For Al3GaB2N6 (P3m1), the pressure is sought at which the mean nearest-neighbour distance equals 1.7144 Å, with a tolerance of 0.0010 Å. The values are obtained from calculations with r2SCAN in VASP. Calculations can be performed only at the following settings: 0, 2.5, 5 and 10 GPa.

A first calculation is carried out at 2.5 GPa and returns 1.7197 Å. It is known that pressure usually brings the atoms closer together. As the value at this stage is too high, the search proceeds to 5 GPa, which gives 1.7146 Å. The target is thereby reached within the tolerance, and the search closes after two runs.